## Selecting one of the single layers by its ionisation energy

Which of 12 single layers has an ionisation energy of 6.12 eV, within 0.06 eV? We calculate the ionisation energy with HSE06 in VASP 6.6.1, one candidate at a time. The crystal structures were relaxed beforehand with r2SCAN. From earlier calculations, the band gap of each candidate is known:

```
candidate,band gap (eV)
Mo2TeSe2S,1.87
HfPt2SnS8,1.95
GeSnSe2S2,1.16
Pt2SnTe2Se2S2,1.93
PtSe2,1.93
ZrHf2TiS8,1.66
Pt3Te2Se2S2,1.29
Pt2SnTe6,0.85
Pt2SnSe6,1.77
Pt2SnS6,2.39
BiAs5Te7Se2,0.90
HfTiS4,1.33
```

Earlier results for single layers give a useful rule. A larger band gap mostly comes with a higher ionisation energy. So the band gap guides the choice. For Pt3Te2Se2S2, the first candidate, the ionisation energy is 5.53 eV. Below the target. Next candidate: Pt2SnSe6, with a larger band gap of 1.77 eV. Result: 6.04 eV. A straight line through the last two results puts the target at a band gap of about 1.85 eV. Of the remaining candidates, Mo2TeSe2S comes nearest (1.87 eV). It gives 5.67 eV. The result for Mo2TeSe2S moved away from the target. This goes against the rule of thumb. So band gap is not all that counts. The search goes on. Since the result is too low, we choose a crystal with a larger band gap. This is Pt2SnS6, at 2.39 eV. Its result is 6.80 eV. A straight line through the last two results reaches the target at a band gap near 2.08 eV. The closest candidate still left is HfPt2SnS8 (1.95 eV), which gives 6.93 eV. For HfPt2SnS8, the value moved the wrong way. The band gap alone does not decide the result. We continue. Since the result is too high, we choose a crystal with a smaller band gap. This is Pt2SnTe2Se2S2, at 1.93 eV. Its result is 6.08 eV. So the search ends with this crystal, close enough to 6.12 eV.